Calculations with PBEsol in GPAW 26.7.0 were used to locate the pressure at which the mean nearest-neighbour distance of NaInB2C2 (P-3m1) came to 1.985 Å, within 0.001 Å. Only the settings 0, 1.5, 3 and 6 GPa were available for the calculations.

The first run, at 0 GPa, gave 1.996 Å.

It is known that pressure usually brings the atoms closer together. As the current value was too high, 3 GPa was tried next and yielded 1.985 Å. The result was accordingly accepted as matching the target of 1.985 Å, and the search was stopped.